A search among crystals that contain potassium for a wanted maximum zone-centre phonon frequency without LO shift

We seek, among 11 crystals that contain potassium, a crystal with a maximum zone-centre phonon frequency without LO shift of 340.5 cm⁻¹. A deviation of 20.0 cm⁻¹ is accepted. Each candidate is calculated separately with PBEsol, using VASP. For each candidate, the bulk modulus has already been calculated. We collect these values here.

| candidate | bulk modulus (GPa) |
|---|---|
| K2ZnCdP2 (P-6m2) | 37 |
| KNa2 (P6_3/mmc) | 6 |
| K5Sr2Bi3 (I4/mmm) | 15 |
| KMg2Ga (F-43m) | 24 |
| KTaO3 (R-3) | 80 |
| KF (rock salt) | 34 |
| KInSn (half-Heusler) | 26 |
| KLuF4 (R-3m) | 61 |
| K2LaScTe4 (C2/m) | 29 |
| K2BaGeO4 (I-4) | 40 |
| RbKS (P4/nmm) | 18 |

For crystals that contain potassium, earlier results indicate that the bulk modulus and the maximum zone-centre phonon frequency without LO shift tend to rise together. This informs which candidate to try.

The starting candidate is K2BaGeO4. The value obtained is 697.5 cm⁻¹. The value is too high. A lower bulk modulus is called for, so KNa2 comes next (6 GPa). The result is 145.6 cm⁻¹. The last two results define a straight line. It reaches the target at a bulk modulus of about 18 GPa. Among those left, RbKS is closest, at 18 GPa, and gives 198.4 cm⁻¹. This is too low. The next candidate should have a higher bulk modulus. We take K2LaScTe4, with a bulk modulus of 29 GPa. It gives 203.7 cm⁻¹. Too low. We move to a higher bulk modulus and select K2ZnCdP2, with 37 GPa. There the value is 333.3 cm⁻¹. With this result the target is met. The search ends here.